## Which of the crystals of space group P3m1 that contain germanium meets a target bulk modulus

Calculations with PET-OMat-S in UPET search 9 crystals of space group P3m1 that contain germanium for a bulk modulus of 174.96 GPa, within 6.00 GPa, one candidate at a time.

Earlier calculations give the volume per atom of each candidate, as the table below lists.

```
candidate   volume per atom (Å³)
Ge3TeSeS                   24.45
SiGe7Pb4                   29.80
Si2Ge3C                    18.59
Si3Ge2PbC2                 18.07
Pt2Ir2SiGe                 15.72
Co2NiSiGe                  12.38
Ge2PbC3                    14.34
Ge3Pb                      28.62
SiGe2Pb3                   32.62
```

For crystals of space group P3m1 that contain germanium, earlier results link a larger volume per atom to a lower bulk modulus in most cases, and the search relies on this link.

For the first candidate, SiGe2Pb3, the calculation gives 40.48 GPa.

That is too low, so the next candidate has a smaller volume per atom: Pt2Ir2SiGe, at 15.72 Å³. It gives 186.78 GPa.

From the last two results, a linear estimate places the target at a volume per atom of about 17.09 Å³. We choose Si3Ge2PbC2, whose volume per atom of 18.07 Å³ is nearest, and obtain 87.29 GPa.

After three runs, the search ends without a match. The results so far and the guiding rule place the wanted crystal at a volume per atom between 15.72 Å³ and 18.07 Å³, yet none of the untried candidates falls in that range. The closest result belongs to Pt2Ir2SiGe, at 186.78 GPa.